Using SevenNet-0+D3(BJ) in SevenNet, we look for the strain along [001] under uniaxial stress that brings the uniaxial stress of HfSi2GeSn2N8 (Cm) to 4.5 GPa, within 0.5 GPa. What we have to work with is a fixed set of settings, namely -1.6, -0.8, +0.8 and +1.6 %.

The first run is at -0.8 %, and it comes out at -2.3 GPa. The value so far is too low, and since more stretching needs more tensile stress, the next setting to try is +0.8 %, which gives 2.2 GPa. From the last two runs, a straight line suggests about +1.62 %. So +1.6 % is next, being the nearest we have, and it comes out at 4.2 GPa. This lands close enough to 4.5 GPa, so we are done after three runs.

Putting it all in one place, the table shows the runs from above in the same order as they were carried out.

```
strain (%)  uniaxial stress (GPa)
-0.8                         -2.3
0.8                           2.2
1.6                           4.2
```